### Choice of pressure for a target lattice parameter b of Ta2NbSi6 (C222)

Runs with PBE in GPAW 26.7.0 determine at which pressure the lattice parameter b of Ta2NbSi6 (C222) comes to 8.292 Å, within 0.006 Å. Calculations are available only at 0, 2.5, 5 and 7.5 GPa.

Starting at 0 GPa, the result is 8.336 Å. Because pressure usually shortens the lattice parameters, a value that is too high points to the next setting, 5 GPa. It gives 8.256 Å. The last two runs, joined by a straight line, point to about 2.8 GPa. The nearest setting, 2.5 GPa, gives 8.295 Å. The result is within tolerance, which ends the search after three runs.

All runs so far, in chronological order:

```
pressure (GPa),b (Å)
0,8.336
5,8.256
2.5,8.295
```